# Screening point defects in crystals that contain silicon by substitution energy

Using PET-OMAD-S+D3(BJ) in UPET, we calculate the substitution energy of candidates from a set of 11 point defects in crystals that contain silicon, one at a time, until one lies within 0.200 eV of −0.958 eV.

The table below lists the change in volume per atom of each candidate, taken from earlier calculations.

| candidate | crystal structure | defect | change in volume (%) |
|---|---|---|---|
| Ru4Si3Ge | R3 | Al-doped, cell of 32 atoms | −0.278 |
| SiO2 | C2/c | Ge-doped, cell of 36 atoms | 0.297 |
| Si7Ge6C | R3 | Al-doped, cell of 28 atoms | 0.626 |
| MgSiAs2 | I-42d | S-doped, cell of 32 atoms | −1.012 |
| Si7Ge2C3 | Cm | In-doped, cell of 36 atoms | 0.466 |
| SiGeO4 | P-42_1m | Ga-doped, cell of 24 atoms | 1.128 |
| SiGe3O8 | Pmmm | Ga-doped, cell of 48 atoms | 0.548 |
| SiC | R3m | Sn-doped, cell of 40 atoms | 2.393 |
| SiGe7 | Pmn2_1 | Sb-doped, cell of 32 atoms | 2.175 |
| GeSiC2 | P-6m2 | N-doped, cell of 36 atoms | −1.690 |
| Si5SnC6 | R3 | B-doped, cell of 24 atoms | 1.749 |

Among point defects in crystals that contain silicon, a larger change in volume per atom mostly goes with a higher substitution energy, according to earlier results. That helps us decide which candidate to try.

Our first candidate, In-doped Si7Ge2C3, gives a substitution energy of 1.241 eV. The value is above the target, so we go to a smaller change in volume per atom. N-doped GeSiC2, with −1.690 %, gives −1.293 eV. Drawing a straight line through the last two points, we expect the target near a change in volume per atom of −1.405 %. We pick S-doped MgSiAs2 (−1.012 %), the nearest remaining, and get −0.989 eV. That matches the target within the tolerance, and the search ends with this crystal.